Search over thickness of a film with (100) faces for the density of states near the Fermi level of PtGe2 (Pnnm)

For PtGe2 (Pnnm), the thickness of a film with (100) faces giving a density of states near the Fermi level of 0.51 states/eV per atom, within 0.01 states/eV per atom, was sought. The runs used PBE in VASP 6.6.1. Runs were available for 5.8, 8.7, 11.7 and 14.6 Å, and only for these.

The run at 8.7 Å came first and yielded 0.62 states/eV per atom. The first value exceeded the target, and a second run at 11.7 Å was needed to find the direction. It gave 0.51 states/eV per atom. The result lay within the tolerance of the target, so no further runs were made.